Target longitudinal speed of sound search across crystals of space group I4/mmm that contain oxygen

We go through 10 crystals of space group I4/mmm that contain oxygen one at a time, computing the longitudinal speed of sound with PBEsol in VASP 6.6.1, until one lands within 0.200 km/s of 5.524 km/s.

Earlier calculations give the mean nearest-neighbour distance for each candidate, listed in the table below.

| candidate | mean nearest-neighbour distance (Å) |
|---|---|
| Rb2K2Br2O | 2.87 |
| Zr2N2O | 2.03 |
| K2NiO2 | 2.09 |
| Mg6CdO7 | 2.09 |
| Ti2N2O | 1.88 |
| Cs2Rb2Br2O | 2.93 |
| W2S5O | 2.17 |
| Sr2SiO4 | 2.02 |
| Ca4As2O | 2.55 |
| K2Na2Br2O | 2.49 |

The choice follows a trend from earlier results: in crystals of space group I4/mmm that contain oxygen, the mean nearest-neighbour distance and longitudinal speed of sound mostly move in opposite directions, so a larger mean nearest-neighbour distance points to a lower longitudinal speed of sound. First candidate: Ti2N2O. Its longitudinal speed of sound comes out at 8.465 km/s. Since the value is too high, we try K2Na2Br2O, which has a larger mean nearest-neighbour distance (2.49 Å). Result: 3.544 km/s. From the last two results, a straight line places the target at a mean nearest-neighbour distance of about 2.24 Å. W2S5O, with 2.17 Å, lies closest and yields 5.948 km/s. End of search: three runs give no match. Going by the rule and the results, the wanted crystal needs a mean nearest-neighbour distance from 2.17 Å to 2.49 Å. The remaining candidates all lie outside that window, and W2S5O comes closest with 5.948 km/s.